We have 9 crystals that contain iridium and want one with a mean nearest-neighbour distance of 2.7155 Å, within 0.0200 Å. The mean nearest-neighbour distance is calculated for one candidate at a time, with SCAN using VASP.

For each candidate we already know the mean atomic mass, as the following table shows.

```
candidate  structure  mean atomic mass (u)
IrSn2       fluorite                   143
NbIr3       P6_3/mmc                   167
AuIr       CsCl type                   195
LaIr2Si2      I4/mmm                   116
IrS2          rutile                    85
Al3NiIrRu       P3m1                    72
CoNiIrSi6       I4mm                    53
RhIr          P4/mmm                   148
MnIr          P4/mmm                   124
```

Since earlier results for crystals that contain iridium show that a higher mean atomic mass mostly goes with a larger mean nearest-neighbour distance, we can use the mean atomic mass to guide the choice.

1. First we calculate IrS2 and obtain 2.3128 Å.
2. As the value falls short of the target, a crystal with a higher mean atomic mass is chosen next. This is AuIr, at 195 u, and the result is 2.7087 Å.

This matches the target within the tolerance, so this crystal is the one we were looking for.